For In3Sb3Te8Se (Cm), the share of Te replaced by S is to be found at which the density comes to 6.320 g/cm³, with a tolerance of 0.080 g/cm³. The runs are done with PBE+D3 in SIESTA. Only the settings 0, 37.5, 50, 75 and 100 % can be used for the runs.

The first run is made at 75 %, and 5.218 g/cm³ is obtained. This is too low, and with one run it is not yet known which way to go. A second run is made at 100 %, giving 4.803 g/cm³. Linear estimation from the last two runs points to about 9 %, so 0 % is used as the nearest setting. This yields 6.331 g/cm³. Since the tolerance is satisfied, the search stops at this point, after three runs.

A complete list of the runs described above is given in the following table, in order of execution.

```
share replaced (%),density (g/cm³)
75,5.218
100,4.803
0,6.331
```